### Setting the electron affinity of As2Te3 (C2/m) through the number of layers

For As2Te3 (C2/m), the number of layers is sought at which the electron affinity equals 4.263 eV within a tolerance of 0.010 eV. The calculations use PBE+D3(BJ) in VASP. At settings other than 1, 2, 3 and 4 layers, no runs could be done.

Starting at 2 layers, one obtains 4.175 eV. Being too low, the result calls for a change of setting whose direction is not yet known. The run at 4 layers gives 4.270 eV. With this value the tolerance is met, and the search is complete.